The task is to find, among 10 crystals that contain tungsten, a crystal whose product of resistivity and mean free path is 7.863 ×10⁻¹⁶ Ω m² to within 0.200 ×10⁻¹⁶ Ω m². Candidates are computed one by one with LDA in VASP 6.6.1.

Earlier calculations give the following values of Fermi velocity for the candidates.

| candidate | mean Fermi velocity (×10⁵ m/s) |
|---|---|
| RhW (P4/mmm) | 7.82 |
| TaW2 (I4/mmm) | 8.81 |
| ReW (CsCl type) | 6.47 |
| IrW (P4/mmm) | 8.11 |
| WP (WC type) | 6.95 |
| CoW (P4/mmm) | 5.17 |
| WMo (CsCl type) | 6.56 |
| TiW (Cmmm) | 4.34 |
| NbW2 (I4/mmm) | 8.53 |
| VW3 (Fm-3m) | 7.55 |

The choice is guided by what earlier results show for crystals that contain tungsten, namely that a higher Fermi velocity mostly comes with a larger product of resistivity and mean free path. Our first choice is ReW. Its product of resistivity and mean free path is 4.691 ×10⁻¹⁶ Ω m². The value is below the target, so we turn to a crystal with a higher Fermi velocity. For TaW2, at 8.81 ×10⁵ m/s, the result is 9.266 ×10⁻¹⁶ Ω m². The linear estimate from the last two results places the target near a Fermi velocity of 8.09 ×10⁵ m/s. The closest remaining candidate is IrW, at 8.11 ×10⁵ m/s, which yields 7.765 ×10⁻¹⁶ Ω m². So this crystal is the answer, matching 7.863 ×10⁻¹⁶ Ω m² closely enough.